10 films that contain oxygen. Looking for an ionisation energy of 5.92 eV (within 0.09 eV). One calculation per candidate, LDA in Quantum ESPRESSO. Structures were relaxed beforehand with a different method, PBE. The table lists the band gap for each candidate. These values come from earlier calculations.

<table>
<tr><th>candidate</th><th>crystal structure</th><th>film</th><th>band gap (eV)</th></tr>
<tr><td>In2O3(0001)</td><td>R-3c</td><td>9.8 Å</td><td>1.2</td></tr>
<tr><td>Cu2O(111)</td><td>Pn-3m</td><td>10.0 Å</td><td>0.5</td></tr>
<tr><td>LaYO3(11-20)</td><td>P3m1</td><td>7.6 Å</td><td>2.9</td></tr>
<tr><td>Sc2Si2O7(110)</td><td>C2/m</td><td>10.3 Å</td><td>4.0</td></tr>
<tr><td>CaTa2O6(100)</td><td>P4_2/mnm</td><td>9.8 Å</td><td>2.9</td></tr>
<tr><td>PbSeO3(001)</td><td>P2_1/m</td><td>19.2 Å</td><td>3.0</td></tr>
<tr><td>TaAlO4(110)</td><td>C2/m</td><td>7.2 Å</td><td>3.9</td></tr>
<tr><td>Ta2O5(010)</td><td>Pmmn</td><td>19.7 Å</td><td>1.0</td></tr>
<tr><td>Zn3CdO4(10-10)</td><td>–</td><td>11 Å, Cd at the surface</td><td>0.3</td></tr>
<tr><td>SrCO3(010)</td><td>Pnma</td><td>10.3 Å</td><td>3.7</td></tr>
</table>

Earlier results on films that contain oxygen: band gap and ionisation energy mostly rise together. A larger band gap usually means a higher ionisation energy. This guides which candidate to try.

1. Began with CaTa2O6(100), which gives 7.85 eV.
2. Over target, so smaller band gap next. Candidate Cu2O(111), band gap 0.5 eV. Result: 5.27 eV.
3. Linear estimate for band gap: 1.1 eV. In2O3(0001) is closest among those left, with 1.2 eV. Value 6.80 eV.
4. Linear estimate: band gap near 0.8 eV. Nearest remaining candidate is Ta2O5(010), at 1.0 eV. Got 5.97 eV.

So this crystal meets the target of 5.92 eV. Search finished after four runs.